For Si3Ge3N8 (C2), we search for the strain along [100] under uniaxial stress that gives a band gap of 2.693 eV within 0.010 eV. The runs use PBE in VASP 6.6.1. Calculations are available only at 0, +1.2, +2.4 and +3.6 %.

The search begins at 0 %, with a result of 2.738 eV. The search began at an end of the available settings. That result exceeds the target. The next candidate is +1.2 %, on the only side left. It yields 2.700 eV. The tolerance is met, and the search ends here.